Search for the pressure that gives Zr2HfNb2N5 (I4mm) a target volume per atom

The question is at which pressure the volume per atom of Zr2HfNb2N5 (I4mm) reaches 11.00 Å³, within 0.03 Å³. Calculations with PBEsol in VASP answer it. Only the settings 0, 5, 10 and 20 GPa are available for runs.

A first run at 0 GPa gives 11.18 Å³. The last result was too high. It follows from physics that pressure lowers the volume per atom. The search accordingly proceeds to 10 GPa. The run gives 10.83 Å³. By a straight line through the last two points, the target lies near 5.1 GPa. 5 GPa is the nearest setting available. It yields 11.00 Å³. The tolerance is met. The search concludes with three runs in total.